**Tuning of the volume per atom of Ta3Nb3AlPt (R3) by biaxial strain in the (0001) plane**

The biaxial strain in the (0001) plane at which the volume per atom of Ta3Nb3AlPt (R3) reaches 17.328 Å³ within 0.020 Å³ is sought. It is determined by PBEsol calculations with VASP 6.6.1. Runs are restricted to 0, +0.75, +1.5 and +2.25 %, and no other settings can be used.

A first run is made at 0 %, giving 16.951 Å³. It is known that stretching a crystal usually gives it more volume. With the current value too low, +1.5 % was therefore chosen next, and 17.195 Å³ was obtained. Linear estimation from the last two runs gives about +2.32 %. The run is made at +2.25 %, the closest available, with the result 17.316 Å³. This is within the tolerance, and the search ends.

Listed below are all of the runs mentioned, in the order in which they were performed.

| strain (%) | volume per atom (Å³) |
|---|---|
| 0 | 16.951 |
| 1.5 | 17.195 |
| 2.25 | 17.316 |